### Bulk modulus of CdSe (wurtzite) against share of Se replaced by Te, aiming for a target value

We want the share of Se replaced by Te that brings the bulk modulus of CdSe (wurtzite) to 45.4 GPa, give or take 0.5 GPa. Calculations with PBEsol, run in VASP 6.6.1, are used to find it. For reference, the available settings are 0, 25, 50, 75 and 100 %, and no others.

The first run, at 25 %, gives 48.6 GPa. That is too high, and one run does not show which way to go, so a second run is made at 0 %. It gives 52.3 GPa. A straight line through the last two runs reaches the target at about 47 %. The nearest setting available is 50 %, which gives 45.7 GPa. That is within the tolerance of the target, so the search stops here after three runs.

Summary of the runs, in chronological order:

| share replaced (%) | bulk modulus (GPa) |
|---|---|
| 25 | 48.6 |
| 0 | 52.3 |
| 50 | 45.7 |